From a set of 15 crystals of space group P-6m2, a crystal with a transverse speed of sound of 2.889 km/s (tolerance 0.100 km/s) is sought. The calculations are carried out with SevenNet-l3i5 in SevenNet, for one candidate at a time. The table below gives the known mean atomic mass for every candidate.

```
candidate   mean atomic mass (u)
Fe3Co4Ni                    57.7
TiNbCo6                     61.8
Y4Sb2S3                     77.3
ScGaIn2O6                   44.0
Y2AlGaO6                    37.1
VMo2C3                      46.5
WMo2C3                      68.6
Sc2NiGeN4                   34.7
Li2Zn2AgAu                  74.9
FeCo4Ni3                    58.5
Sc2CoGeN4                   34.7
Co6NiPt                     75.9
RbIn6Ag4                   109.6
Cu7Au                       80.2
Al2CuAuO4                   47.3
```

Among crystals of space group P-6m2, earlier results indicate that a higher mean atomic mass mostly goes with a lower transverse speed of sound. The choice of candidates follows this trend.

1. The first candidate is Cu7Au, whose transverse speed of sound comes out as 1.747 km/s.
2. This lies below the target. With its lower mean atomic mass of 57.7 u, Fe3Co4Ni is calculated next and gives 2.824 km/s.

This is close enough to the target of 2.889 km/s, and the search concludes with this crystal after two runs.